For Co4B3 (C2/c), the strain along [010] under uniaxial stress is sought at which a mean nearest-neighbour distance of 1.956 Å is obtained, with a tolerance of 0.001 Å. All runs were carried out with PET-OMat-S in UPET. Only the settings -3, -1.5, 0, +1.5 and +3 % could be sampled in the runs.

At 0 %, a value of 1.960 Å is obtained. Because stretching a crystal usually moves its atoms apart, and the current value is too high, the search was moved to -1.5 %. There, 1.956 Å was obtained. The result therefore agrees with the target of 1.956 Å within the tolerance, so no further runs were made. In total, two runs were required.